Target: a maximum zone-centre phonon frequency without LO shift of 428.3 cm⁻¹, within 0.9 cm⁻¹, for AlP (zinc blende). Setting varied: pressure. Method: PBE in ABINIT 10.8.3. Only the settings 0, 1, 2 and 3 GPa can be computed.

Run one, at 2 GPa: 440.6 cm⁻¹.

Above the target, and with one run the way to go is unclear. The run at 0 GPa gives 428.3 cm⁻¹. This is within the tolerance, so the search ends.